The goal is a surface energy of 1.7 J/m², within 0.1 J/m², among 10 films that contain indium. The candidates are calculated one by one with PBEsol in VASP.

For each candidate, the mean nearest-neighbour distance is known from earlier work, and the table below summarises it.

| candidate | crystal structure | film | mean nearest-neighbour distance (Å) |
|---|---|---|---|
| Ga2In3As5(11-20) | R3m | 6.3 Å | 2.52 |
| Al2GaInP4(010) | Cm | 5.9 Å | 2.36 |
| Ga2InN3(110) | Cmc2_1 | 9.9 Å | 1.94 |
| In3Sb2P(11-20) | P3m1 | 8.9 Å | 2.67 |
| In2WMoAs2(100) | C2/m | 18.7 Å | 2.65 |
| Al2Ga2InP5(11-20) | R3m | 3.9 Å | 2.31 |
| AlInAs2(10-10) | P-3m1 | 10.0 Å | 2.64 |
| In2Ge(110) | antifluorite | 9.5 Å | 2.91 |
| Al2In3As3P2(11-20) | R3m | 4.1 Å | 2.43 |
| MgIn2Sb(010) | Cm | 10.3 Å | 3.03 |

Earlier results for films that contain indium show that those with a larger mean nearest-neighbour distance mostly have a lower surface energy, and this guides which candidate to try next.

The search begins with Al2GaInP4(010), at 0.9 J/m². Below target. A candidate with a smaller mean nearest-neighbour distance is taken: Ga2InN3(110), mean nearest-neighbour distance = 1.94 Å, giving 1.7 J/m². This is the crystal we were looking for, so the search ends here, after two runs.